At which biaxial strain in its plane does the maximum zone-centre phonon frequency without LO shift of TaS2 (single layer) come to 373.01 cm⁻¹, within a tolerance of 1.00 cm⁻¹? To answer this, a series of LDA calculations was run in Quantum ESPRESSO. Calculations are available only at 0, +0.8, +1.6 and +3.2 %, so the answer can be given only in terms of these settings.

The search begins at +3.2 %, where the calculation yields 362.86 cm⁻¹.

The opening run used a setting at the limit of the range, and its value turned out to be too low. This left only one side of the range open, so the search moved on to +1.6 %, where the value was 370.64 cm⁻¹.

A straight line through the last two runs reaches the target at about +1.11 %. The nearest available setting is +0.8 %, which gives 375.66 cm⁻¹.

At this point the search stops without success. The results for +0.8 % and +1.6 % enclose the target of 373.01 cm⁻¹, yet these neighbouring settings both miss the tolerance. Of the two, +1.6 % comes closest with 370.64 cm⁻¹, and a linear estimate between them puts the target at approximately +1.22 %.